This search addresses the biaxial strain in the (010) plane at which SrNb2C2 (P2/m) attains an in-plane stress of 5.304 GPa (tolerance 0.600 GPa), using the unnamed code at the r2SCAN level. Only the settings -2, -1, +1 and +2 % were accessible to the calculations.

An initial run at +1 % yields 2.855 GPa. The current value was too low. Given that more stretching needs more tensile stress, a run at +2 % was carried out, and 5.353 GPa was found. This result is within the tolerance, so the search was concluded.